Selection of a crystal with a target maximum zone-centre phonon frequency without LO shift from crystals that contain phosphorus

Calculations with r2SCAN+D3(BJ)-ATM in the unnamed plane-wave code were performed for one candidate at a time, in order to identify among 12 crystals that contain phosphorus one whose maximum zone-centre phonon frequency without LO shift is 3879.88 cm⁻¹, within 30.00 cm⁻¹. The candidates are listed below together with their mean nearest-neighbour distance, as determined in earlier calculations.

\begin{tabular}{lrr}
\hline
candidate & structure & mean nearest-neighbour distance (Å) \\
\hline
In2SbP & P-4m2 & 2.65 \\
Al2InAsP2 & P3m1 & 2.40 \\
TaPBr8 & P2/m & 2.48 \\
Al2AsP & Pmn2\_1 & 2.38 \\
InBPN & P3m1 & 1.82 \\
BP & zinc blende & 1.96 \\
GaP & wurtzite & 2.35 \\
GaP & zinc blende & 2.35 \\
Al2InP2N & P3m1 & 2.25 \\
Al3AsP2 & P3m1 & 2.38 \\
Ca2PH3O6 & P-62m & 1.39 \\
GaAlP2 & P3m1 & 2.36 \\
\hline
\end{tabular}

The selection was guided by earlier results for crystals that contain phosphorus, in which a larger mean nearest-neighbour distance is mostly accompanied by a lower maximum zone-centre phonon frequency without LO shift.

1. The search was begun with Al2InAsP2, for which 441.23 cm⁻¹ was obtained.
2. As the value fell short of the target, Ca2PH3O6, whose mean nearest-neighbour distance is smaller at 1.39 Å, was calculated next and gave 3875.48 cm⁻¹.

The result matches the target of 3879.88 cm⁻¹, and the search among the crystals was ended.